We search for the biaxial strain in the (001) plane that brings the mean nearest-neighbour distance of LiGaSeS (I2_12_12_1) to 2.3621 Å within 0.0008 Å, using r2SCAN in the unnamed code. The available runs cover -1.5, -0.75, 0, +0.75 and +1.5 % and no settings in between.

The search begins at +1.5 %, which gives 2.3681 Å.
The current result is too high, and stretching a crystal usually moves its atoms apart. The search therefore tries +0.75 % next and obtains 2.3642 Å.
From the last two runs, a linear estimate gives about +0.35 %. The closest setting is 0 %, and it gives 2.3604 Å.
This search ends without a qualifying setting. The neighbouring settings 0 % and +0.75 % bracket the target of 2.3621 Å, and neither falls within the tolerance. The closest result belongs to 0 %, at 2.3604 Å. Linear interpolation between the two results gives about +0.34 % for the target.